To find a crystal with a change in volume per atom of 2.535 % (tolerance 0.100 %) among 12 zinc-doped crystals that contain sulfur, we calculated candidates individually with PBEsol in the unnamed code. Values of the distance to the site's neighbours from earlier calculations are available for all candidates and are collected in the table below.

<table>
<tr><th>candidate</th><th>crystal structure</th><th>defect</th><th>mean distance to neighbours (Å)</th></tr>
<tr><td>AlAgHg2S4</td><td>I-42m</td><td>Zn-doped, cell of 40 atoms</td><td>2.3698</td></tr>
<tr><td>MgHgS2</td><td>Cm</td><td>Zn-doped, cell of 32 atoms</td><td>2.3360</td></tr>
<tr><td>AlCu2BS4</td><td>I-4</td><td>Zn-doped, cell of 32 atoms</td><td>2.2883</td></tr>
<tr><td>Cu2SiS3</td><td>Cmc2_1</td><td>Zn-doped, cell of 36 atoms</td><td>2.3241</td></tr>
<tr><td>LiHS</td><td>Ama2</td><td>Zn-doped, cell of 48 atoms</td><td>2.3437</td></tr>
<tr><td>CuAgHgSnS4</td><td>I-4</td><td>Zn-doped, cell of 64 atoms</td><td>2.3325</td></tr>
<tr><td>TlS</td><td>I4/mcm</td><td>Zn-doped, cell of 32 atoms</td><td>3.1970</td></tr>
<tr><td>Mg2AlAgS4</td><td>I-42m</td><td>Zn-doped, cell of 40 atoms</td><td>2.3373</td></tr>
<tr><td>AlAg2BS4</td><td>I-4</td><td>Zn-doped, cell of 40 atoms</td><td>2.2805</td></tr>
<tr><td>CdAg2SnSeS3</td><td>Cm</td><td>Zn-doped, cell of 32 atoms</td><td>2.3790</td></tr>
<tr><td>InAgS2</td><td>Fdd2</td><td>Zn-doped, −1% biaxial strain in the (110) plane, cell of 32 atoms</td><td>2.3579</td></tr>
<tr><td>In2Cu2SeS3</td><td>C2</td><td>Zn-doped, cell of 32 atoms</td><td>2.3744</td></tr>
</table>

For zinc-doped crystals that contain sulfur, earlier results indicate that the change in volume per atom is mostly smaller where the distance to the site's neighbours is larger. This served as a guide in the search.

With Zn-doped Mg2AlAgS4 as the first candidate, the change in volume per atom is -0.816 %.

Being too low, the value calls for a smaller distance to the site's neighbours. For Zn-doped AlAg2BS4, with 2.2805 Å, the result is 2.529 %.

This crystal is therefore the one sought, and the search ended after two runs.